The aim is to identify, among 12 crystals that contain zirconium, a crystal with a longitudinal speed of sound of 6.50 km/s within 0.10 km/s, calculating the longitudinal speed of sound of one candidate after another with PET-OMat-S in UPET 0.3.1.

The mean atomic mass of every candidate is already known and is listed below.

| candidate | structure | mean atomic mass (u) |
|---|---|---|
| ZrPtGe | half-Heusler | 120 |
| ZrCo6Si6 | P6/mmm | 47 |
| ZrHf2VO8 | Cmmm | 52 |
| ZrPdSi2 | Pmn2_1 | 63 |
| Zr3HfN4 | Pm-3m | 64 |
| ZrWC2 | P-6m2 | 75 |
| ZrHfC | Pmn2_1 | 94 |
| Zr2Ti2CuAg | P4mm | 75 |
| Zr2SiGeS2 | P-4m2 | 58 |
| ZrBe12 | I4/mmm | 15 |
| ZrMoN2 | P-6 | 54 |
| ScZrInC | P-6m2 | 66 |

For crystals that contain zirconium, earlier calculations indicate that where the mean atomic mass is higher, the longitudinal speed of sound is mostly lower. This trend steers the search. First to be calculated is ZrHf2VO8, which comes out at 6.87 km/s. That is too high, so a crystal with a higher mean atomic mass is chosen next: Zr2SiGeS2, whose mean atomic mass is 58 u. It gives 6.52 km/s. This result lies within the tolerance, and the crystal is the one sought.